Screening crystals that contain indium for a wanted maximum zone-centre phonon frequency without LO shift

Here the search is over 11 crystals that contain indium for a maximum zone-centre phonon frequency without LO shift of 295 cm⁻¹, allowing 8 cm⁻¹. The calculations are done one at a time with PBE+D3(BJ) in CP2K 2026.2.

From earlier calculations, the volume per atom of each candidate is already known:

| candidate | volume per atom (Å³) |
|---|---|
| In2SbN (P-4m2) | 24.26 |
| AlGaInP3 (Imm2) | 21.99 |
| GaIn2Sb3 (Imm2) | 33.28 |
| GaInTeSe (P-6m2) | 30.08 |
| GaInO3 (R-3) | 11.55 |
| AlInBi2 (P-4m2) | 35.48 |
| InAlSb2 (R3m) | 32.14 |
| GaInSe2 (P6_3mc) | 27.20 |
| In4Sb3As (P-4m2) | 33.74 |
| AlGa2InAs4 (P-4m2) | 24.43 |
| AlInP2 (P-4m2) | 22.84 |

To choose the next candidate, it helps that for crystals that contain indium a larger volume per atom has mostly gone with a lower maximum zone-centre phonon frequency without LO shift in earlier results.

The first candidate, GaInO3, gives 625 cm⁻¹. This is too high. Going to a larger volume per atom leads to GaInTeSe, at 30.08 Å³, which gives 292 cm⁻¹. With this result the crystal counts as a match for 295 cm⁻¹, and no further candidates need to be checked.